Which biaxial strain in the (0001) plane gives MgHgS2 (R3m) a band gap of 1.73 eV within 0.01 eV? Runs with GLLB-SC in GPAW 26.7.0 answer this. Structures were relaxed beforehand with r2SCAN. Of all settings, only -3, -1.5, 0, +1.5 and +3 % can be used for runs.

The first run, at 0 %, gives 1.83 eV. The result is too high, but a single run does not give the direction. At -1.5 %: 1.89 eV.

A straight line through the last two runs reaches the target at about +2.5 %. The nearest available setting, +3 %, gives 1.61 eV. The last two runs, joined by a straight line, put the target near +1.1 %. At +1.5 %, the closest setting available: 1.73 eV. That matches 1.73 eV within tolerance, and the search stops here, after four runs.

All runs, in the order made:

| strain (%) | band gap (eV) |
|---|---|
| 0 | 1.83 |
| -1.5 | 1.89 |
| 3 | 1.61 |
| 1.5 | 1.73 |